At what pressure does the volume per atom of AlCuTe2 (P3m1) come to 26.190 Å³, within 0.100 Å³? This is answered by calculations with r2SCAN+D3(BJ), carried out in GPAW 26.7.0. The data set contains runs for 0, 2, 4 and 6 GPa, and for no other settings.

Starting at 0 GPa, the calculation gives 27.083 Å³. We know that pressure lowers the volume per atom. With the value so far too high, the next run is placed at 2 GPa. It gives 26.194 Å³. That lies close enough to the target of 26.190 Å³, so no further runs are needed.